Out of 8 crystals of space group Aem2 that contain sulfur, we want the one with an effective electron mass of 0.05 mₑ, within 0.01 mₑ. Calculations use PBEsol in VASP 6.6.1 and treat one candidate at a time.

From earlier calculations we have the following values of band gap for the candidates.

```
candidate	band gap (eV)
LiGaTeS	0.9
MgAg2GeS4	0.7
Zn2GaAgS4	0.7
Mg4Te2SeS	2.1
MgAg2SiS4	1.4
Ga2HgS4	1.0
ZnCd2HgSe2S2	0.4
ZnCu2GeS4	0.4
```

Among crystals of space group Aem2 that contain sulfur, a larger band gap has so far mostly gone with a larger effective electron mass. This guides the choice of the next candidate. For MgAg2GeS4, the first crystal we calculate, the effective electron mass is 0.16 mₑ. That is too high, so the next candidate has a smaller band gap: ZnCd2HgSe2S2, with 0.4 eV. It gives 0.05 mₑ. We have found the crystal we were looking for, after two runs.